Screening crystals that contain antimony by elastic constant C12

The target is an elastic constant C12 of 40.47 GPa, with a tolerance of 2.00 GPa. There are 14 crystals that contain antimony to choose from. Each elastic constant C12 comes from a PBEsol calculation in VASP. Earlier calculations give the volume per atom for every candidate. They are listed here.

| candidate | volume per atom (Å³) |
|---|---|
| AlSb (NiAs type) | 23.1 |
| Al3Sb2P (P3m1) | 26.2 |
| PdSbS (P2_13) | 19.5 |
| Ga4SbP3 (P6_3mc) | 21.9 |
| AlGa4Sb2As3 (R3m) | 25.2 |
| Ga3InSb4 (P-43m) | 30.1 |
| CuSbS2 (P3m1) | 20.0 |
| InB4Sb4P (I-4) | 18.8 |
| Al2BSbP2 (P3m1) | 19.8 |
| KZnSb (P4/nmm) | 28.1 |
| Cs2AgSbCl6 (Fm-3m) | 29.5 |
| Ga2SbAs (R3m) | 25.6 |
| Co2Sb (P4/nmm) | 13.8 |
| Mg3Sb2 (P-3m1) | 25.8 |

For crystals that contain antimony, earlier data link volume per atom and elastic constant C12 in opposite directions. A larger volume per atom mostly comes with a lower elastic constant C12. The search follows this link.

1. The search starts with KZnSb. The result is 19.12 GPa.
2. The value is too low. The next crystal, Ga4SbP3, has a smaller volume per atom of 21.9 Å³. The result is 46.87 GPa.
3. A linear estimate from the last two results points to a volume per atom near 23.3 Å³. The closest remaining candidate is AlSb (23.1 Å³). Its result is 54.01 GPa.
4. The result for AlSb moved away from the target, against the rule of thumb. So the volume per atom is not all that counts. The search goes on. To bring the result down, we look for a crystal with a larger volume per atom. Al3Sb2P, at 26.2 Å³, gives 38.22 GPa.
5. A straight line through the last two results puts the target at a volume per atom of about 25.8 Å³. Of the crystals left, Mg3Sb2 comes nearest, with 25.8 Å³. It gives 39.54 GPa.

This crystal meets the target. No further candidates were checked.